# Adjusting the strain along [001] under uniaxial stress until NiPt4Mo2Si5 (Pm) has the wanted density

You want to know what strain along [001] under uniaxial stress brings the density of NiPt4Mo2Si5 (Pm) to 10.99 g/cm³, give or take 0.01 g/cm³. I find out with r2SCAN in VASP. I can run the calculations at -2, -1, 0, +1 and +2 % and at no other settings.

I start at 0 % and get 11.06 g/cm³. The value so far is too high. Since stretching a crystal usually lowers its density, I move to +1 %, which gives 11.03 g/cm³.

From the last two runs, a linear estimate gives about +2.3 %. The nearest available setting is +2 %, and there I get 10.99 g/cm³. That result is close enough to 10.99 g/cm³, and the search ends after three runs.